Searching crystals that contain nitrogen for a target band gap

The task is to find, among 12 crystals that contain nitrogen, one with a band gap of 6.15 eV within 0.10 eV. Candidates are calculated one after another using mBJ in VASP 6.6.1. The crystal structures had been relaxed with LDA before these calculations were carried out. The following table gives the known mean atomic mass for each candidate.

```
candidate   structure  mean atomic mass (u)
ZnGeN2            R3m                    42
Al5InN6         P-3m1                    28
GeSnN2           Ima2                    55
Zr5SiN8           I-4                    43
ScAlN2           C2/m                    25
HfGeSn2N4          Cm                    68
Sc3In2N5         Immm                    43
Si3N4            P31c                    20
Ge2SiN4            Pm                    33
HfSnN2           Ima2                    81
Hf3GeSn4N8         Pm                    75
Al5InN6          P3m1                    28
```

Earlier results for crystals that contain nitrogen show that those with a higher mean atomic mass mostly have a smaller band gap, and we use this to guide the choice. The search begins with HfSnN2, for which the result is 1.89 eV. Since the value is too low, we try Al5InN6 (P-3m1), whose mean atomic mass is lower at 28 u. The result is 4.40 eV. This is too low, so the next candidate should have a lower mean atomic mass: Si3N4, with 20 u. It gives 6.16 eV. As this falls within the tolerance, the search ends with this crystal, after three runs in total.